For PdO (P4_2/mmc), the question was at which pressure its shear modulus would equal 27.85 GPa, within 0.50 GPa. It was answered with PBEsol calculations run in Quantum ESPRESSO 7.5. The settings open to the runs were limited to 0, 5, 10 and 15 GPa.

A first run was made at 0 GPa, giving 33.40 GPa.

The value from the first run, made at the edge of the available settings, was too high. This left settings on one side only. 10 GPa came next and gave 27.54 GPa.

Since this lay within the tolerance, the search was complete.